Which of 12 crystals that contain tin has a transverse speed of sound of 3.9 km/s, within 0.1 km/s? The transverse speed of sound is calculated with r2SCAN in VASP 6.6.1, one candidate at a time.

Earlier calculations provide the mean nearest-neighbour distance for every candidate, as listed in the table.

```
candidate          structure  mean nearest-neighbour distance (Å)
SnPb2S3                P-3m1                                2.950
Ca3SnO                 Pm-3m                                2.614
CsSnCl3     cubic perovskite                                3.017
GeSnS2                P4/mmm                                2.809
SnO2                    Pbca                                2.048
In2CdSnAs4             I-42m                                2.634
SnSiO3      cubic perovskite                                1.991
Mg3Sn             Cu3Au type                                3.144
Si2Sn                  I-4m2                                2.493
CaSn3             Cu3Au type                                3.353
Ti6AlSnC2              Fm-3m                                2.275
Si2Sn                   P3m1                                2.467
```

Since earlier results for crystals that contain tin show that those with a larger mean nearest-neighbour distance mostly have a lower transverse speed of sound, the mean nearest-neighbour distance of each candidate offered a guide to where its transverse speed of sound would lie. The first result is that of GeSnS2: 2.7 km/s. With the value too low, a candidate with a smaller mean nearest-neighbour distance follows. Ti6AlSnC2, whose mean nearest-neighbour distance is 2.275 Å, gives 3.8 km/s. This matches the target of 3.9 km/s, so the search stops with this crystal.